**TaNbB2 (Amm2): finding the strain along [100] under uniaxial stress that gives the wanted density**

We want the density of TaNbB2 (Amm2) to be 10.672 g/cm³, give or take 0.010 g/cm³. The setting we change is the strain along [100] under uniaxial stress. Each run is a PBE calculation in VASP. Only a fixed set of settings can be run: 0, +1, +2 and +3 %.

First run: at 0 %, we get 10.695 g/cm³. The last value was too high. Since stretching a crystal usually lowers its density, the right move is toward +1 %. The result there is 10.638 g/cm³. The target of 10.672 g/cm³ is bracketed by 0 % and +1 %, which are neighbouring settings. Both results still fall outside the tolerance. We report 0 % as the closest, with 10.695 g/cm³. If we draw a straight line between the two results, the target sits at about +0.4 %.